The task is to find which of 14 crystals of two elements comes to a static permittivity of 5.14, allowing 0.50. The candidates are calculated with PBEsol in VASP 6.6.1, one at a time. The following table shows the band gap of the candidates, which is known from earlier calculations.

| candidate | structure | band gap (eV) |
|---|---|---|
| SiSe2 | P3_121 | 1.4 |
| NaH | rock salt | 3.6 |
| La2S3 | P-3m1 | 2.1 |
| BaO2 | Cmcm | 2.5 |
| AgCl | CsCl type | 0.4 |
| SrTe | rock salt | 1.6 |
| ScAs | zinc blende | 1.5 |
| Ga2O3 | C2/c | 2.5 |
| MgF2 | rutile | 6.9 |
| LuCl3 | P6_3/m | 3.8 |
| CaCl2 | rutile | 5.3 |
| SiO2 | P4_2/mnm | 5.3 |
| CsAu | CsCl type | 0.8 |
| Al2O3 | P3_121 | 3.6 |

Earlier results for crystals of two elements show that those with a larger band gap mostly have a lower value of the static permittivity. This was used to guide the choice of candidates.

1. SiSe2 is calculated first, with a result of 11.42.
2. The value is too high. The next choice is therefore NaH, which has a larger band gap of 3.6 eV, and its result is 9.36.
3. The result lies above the target, so CaCl2 is tried next, as its band gap is larger (5.3 eV). It gives 7.13.
4. The last two results give a straight line. The target lies at a band gap of about 6.8 eV. Of the candidates left, MgF2 is closest (6.9 eV). It gives 5.28.

This is within the tolerance of the target, so this crystal is the one that was looked for.